# Screening of films that contain zinc for a specified ionisation energy

Which of 10 films that contain zinc comes to an ionisation energy of 5.067 eV, within 0.040 eV, was determined through successive PBE+D4 calculations in CP2K, one candidate per run. Before the calculations, the structures were relaxed with PBEsol.

The band gap of each candidate is known from earlier calculations and is listed in the following table.

```
candidate	crystal structure	film	band gap (eV)
Zn3SeS2(100)	Imm2	3.9 Å	2.8
Zn2SeS(11-20)	P3m1	7.8 Å	2.5
ZnS(10-10)	P6_3mc	10.9 Å	1.0
MgZnSe2(11-20)	P3m1	6.1 Å	2.5
MgZn2Te2Se(100)	Imm2	6.4 Å	1.7
ZnO(10-10)	wurtzite	8.4 Å	1.1
Zn2HgSeS2(100)	Imm2	7.9 Å	1.6
ZnCdTe2(110)	I-42d	8.9 Å	1.7
CdZnS2(11-20)	P3m1	3.9 Å	2.8
ZnTe(10-10)	wurtzite	14.8 Å	1.6
```

In earlier results for films that contain zinc, the band gap and the ionisation energy mostly rise together, and this relation guided which candidate came next.

The initial candidate, ZnO(10-10), has a calculated ionisation energy of 5.846 eV.

Since the value exceeds the target, the next candidate is ZnS(10-10), whose band gap is smaller at 1.0 eV. Its result is 5.079 eV.

This crystal is therefore the one that was sought, and the search ended there.